We look for the pressure at which GaB2PN2 (P3m1) has a minimum direct gap of 2.261 eV, within 0.010 eV. All runs use HSE06@PBE in GPAW. All calculations use structures relaxed with LDA. The available settings are limited to 0, 5, 10 and 15 GPa.

Run 1 at 10 GPa gives 2.468 eV. The value is too high. With one run the direction is unknown, so we try 5 GPa, which gives 2.373 eV. A straight line through the last two results meets the target at about −0.9 GPa, so we run at the nearest available setting, 0 GPa, and get 2.263 eV. The target, 2.261 eV, is met within tolerance. Search complete.